## Strain along [100] under uniaxial stress as a control parameter for the mean nearest-neighbour distance of WC (Cmcm)

For WC (Cmcm), the strain along [100] under uniaxial stress is sought at which the mean nearest-neighbour distance comes to 2.1116 Å, with a tolerance of 0.0009 Å. Each run is a PBEsol calculation in GPAW 26.7.0. Calculations are available only at -3.6, -2.4, -1.2 and 0 %.

The search starts at 0 %, where the result is 2.1244 Å. So far the value is too high. It is known that stretching a crystal usually moves its atoms apart. The next run accordingly used -2.4 % and obtained 2.1117 Å. This meets the target 2.1116 Å within the tolerance, and no further run is needed.